Among 11 films that contain tellurium, which has a maximum atomic spin moment of 3.96 μB, within 0.10 μB? To find out, we calculated the maximum atomic spin moment of one candidate at a time with PBE in GPAW 26.7.0.

From earlier calculations, the mean nearest-neighbour distance of each candidate is known. We list these values here.

```json
[
  {"candidate": "Fe2TeSe(11-20)", "crystal structure": "P-6m2", "film": "6.0 Å", "mean nearest-neighbour distance (Å)": 2.35},
  {"candidate": "MnFeTe2(10-10)", "crystal structure": "P-3m1", "film": "7.2 Å", "mean nearest-neighbour distance (Å)": 2.57},
  {"candidate": "CrTe(11-20)", "crystal structure": "NiAs type", "film": "6.2 Å", "mean nearest-neighbour distance (Å)": 2.75},
  {"candidate": "MnCdTe2(100)", "crystal structure": "Pmn2_1", "film": "9.2 Å", "mean nearest-neighbour distance (Å)": 2.72},
  {"candidate": "MnTe(11-20)", "crystal structure": "NiAs type", "film": "4.2 Å", "mean nearest-neighbour distance (Å)": 2.76},
  {"candidate": "Mn3P2Te(100)", "crystal structure": "–", "film": "8 Å, Te at the surface", "mean nearest-neighbour distance (Å)": 2.37},
  {"candidate": "MnCrTe2(11-20)", "crystal structure": "R3m", "film": "6.6 Å", "mean nearest-neighbour distance (Å)": 2.66},
  {"candidate": "LaCeTeO2(100)", "crystal structure": "I4mm", "film": "4.1 Å", "mean nearest-neighbour distance (Å)": 2.44},
  {"candidate": "CrFeTe2(010)", "crystal structure": "Imm2", "film": "17.1 Å", "mean nearest-neighbour distance (Å)": 2.63},
  {"candidate": "Ce2TeO2(101)", "crystal structure": "I4/mmm", "film": "3.9 Å", "mean nearest-neighbour distance (Å)": 2.40},
  {"candidate": "CrGeTe2(100)", "crystal structure": "Pnnm", "film": "6.8 Å", "mean nearest-neighbour distance (Å)": 2.74}
]
```

For films that contain tellurium, earlier results indicate that the maximum atomic spin moment is mostly larger where the mean nearest-neighbour distance is larger. The choice of candidates follows this trend. The search begins with CrTe(11-20). Its maximum atomic spin moment is 3.49 μB. The value lies below the target. A crystal with a larger mean nearest-neighbour distance is therefore next: MnTe(11-20), whose mean nearest-neighbour distance is 2.76 Å. It gives 3.93 μB. This crystal satisfies the target of 3.96 μB, which ends the search.